The question was at which pressure the lattice parameter c of NbSO (Cmmm) would be 3.132 Å, with a tolerance of 0.002 Å. It was answered by runs with PET-OMAD-S in UPET. Calculations could be carried out only at 0, 3, 6 and 9 GPa.

The first run, at 0 GPa, gave 3.178 Å. The result up to this point was too high. Because pressure usually shortens the lattice parameters, the setting was changed to 3 GPa. This gave 3.162 Å. From the last two runs, a linear estimate placed the target at roughly 8.6 GPa. The nearest setting available was 9 GPa, which gave 3.132 Å. This met the tolerance, and the search stopped after three runs.